We sought the crystal among 11 crystals of space group R-3m whose mean nearest-neighbour distance is 2.29 Å, within 0.03 Å. The mean nearest-neighbour distance was calculated for one candidate at a time with rev-vdW-DF2 in CP2K.

The following table lists the mean atomic mass, which is known for every candidate.

| candidate | mean atomic mass (u) |
|---|---|
| Ga2Te2Se | 94.7 |
| C | 12.0 |
| ScInN2 | 46.9 |
| Sr2N | 63.1 |
| Pb4Te3Se | 161.3 |
| Bi2TeSe2 | 140.7 |
| GeSb2Te4 | 118.1 |
| YGaN2 | 46.7 |
| ZrIN | 77.4 |
| ScTlSe2 | 101.8 |
| Bi8Te9 | 165.9 |

Among crystals of space group R-3m, a higher mean atomic mass mostly goes with a larger mean nearest-neighbour distance, according to earlier results. We use this to guide the search.

We started with C, which gave 1.42 Å.

Since the value was below the target, we chose a crystal with a higher mean atomic mass. The choice was Ga2Te2Se, at 94.7 u, which gave 2.77 Å.

A linear estimate based on the last two results points to a mean atomic mass of about 65.3 u. The next candidate was therefore Sr2N, at 63.1 u, which gave 2.62 Å.

To lower the result, the next candidate needed a lower mean atomic mass. YGaN2, with 46.7 u, gave 2.28 Å.

It is therefore the crystal that was looked for. The search required four runs.